At which pressure does the volume per atom of HfSiO4 (I4_1/amd) reach 10.2 Å³, within 0.1 Å³? PBEsol calculations in the unnamed plane-wave code answer this. Runs are possible at -2, 0, 0.9, 4.5 and 15 GPa, and at no other setting.

We begin with 0 GPa. The result is 10.8 Å³. The current result is too high. We use the fact that pressure lowers the volume per atom and choose 0.9 GPa as the next setting. This run gives 10.7 Å³. The linear estimate from the last two runs points to about 5.40 GPa. We run at 4.5 GPa, the closest available setting, and obtain 10.6 Å³. A straight line through the last two runs reaches the target at about 18.90 GPa. The nearest available setting, 15 GPa, gives 10.2 Å³. With this run the target 10.2 Å³ is met within the tolerance. The search is complete after four runs.

Here are all the runs from the steps above, listed in the order in which they run.

| pressure (GPa) | volume per atom (Å³) |
|---|---|
| 0 | 10.8 |
| 0.9 | 10.7 |
| 4.5 | 10.6 |
| 15 | 10.2 |